We have 8 crystals of space group R3m. We look for one with an effective hole mass of 0.146 mₑ, within 0.006 mₑ. Each candidate is calculated separately with r2SCAN+D3(BJ), using VASP. All structures were first relaxed. This was done with r2SCAN.

Start with what is known. Earlier calculations give the following minimum direct gaps for the candidates.

```
candidate   minimum direct gap (eV)
Cd5Te2SeS2                      0.4
Ga3In2As4P                      0.4
Al5Sb3As2                       0.8
Ga5As4P                         1.1
Zn2Cd2SeS3                      1.0
Al2AsP                          2.6
Al5As4P                         2.6
Al7Sb2P5                        1.1
```

To choose, we look at earlier results for crystals of space group R3m. There, a larger effective hole mass mostly goes with a larger minimum direct gap.

1. We start with Al2AsP. The result is 0.309 mₑ.
2. The value exceeds the target. Next is Ga5As4P, with a smaller minimum direct gap, namely 1.1 eV. The calculation gives 0.147 mₑ.

The search ends here, since this crystal is the one we looked for.